### Looking through crystals of three elements for a suitable mean nearest-neighbour distance

Using UPET 0.3.1 with PET-OMat-S, the mean nearest-neighbour distance is calculated for one candidate at a time, to find which of 9 crystals of three elements has a value of 1.8250 Å, within 0.0200 Å.

Before the search starts, the mean atomic mass of each candidate is known. The values are given below.

<table>
<tr><th>candidate</th><th>structure</th><th>mean atomic mass (u)</th></tr>
<tr><td>Nb3Al3Ru2</td><td>Pmm2</td><td>70.2</td></tr>
<tr><td>ZrGaAu</td><td>half-Heusler</td><td>119.3</td></tr>
<tr><td>Ga2SbP</td><td>P3m1</td><td>73.0</td></tr>
<tr><td>Li2HfN2</td><td>P-3m1</td><td>44.1</td></tr>
<tr><td>Zr3Ti5N4</td><td>Amm2</td><td>47.4</td></tr>
<tr><td>MoSe2O9</td><td>P-3m1</td><td>33.2</td></tr>
<tr><td>AlAuS2</td><td>P3m1</td><td>72.0</td></tr>
<tr><td>Ag4TeSe5</td><td>I4/m</td><td>95.4</td></tr>
<tr><td>HfTaN2</td><td>P4/mmm</td><td>96.9</td></tr>
</table>

For crystals of three elements, previous calculations suggest that a higher mean atomic mass usually goes together with a larger mean nearest-neighbour distance. The search made use of this trend. For the first candidate, Li2HfN2, the calculated mean nearest-neighbour distance is 2.1052 Å. This is too high, so the next candidate has a lower mean atomic mass: MoSe2O9, with 33.2 u. It gives 1.8143 Å. This result is close enough to the target of 1.8250 Å, so the search ends with this crystal after two runs.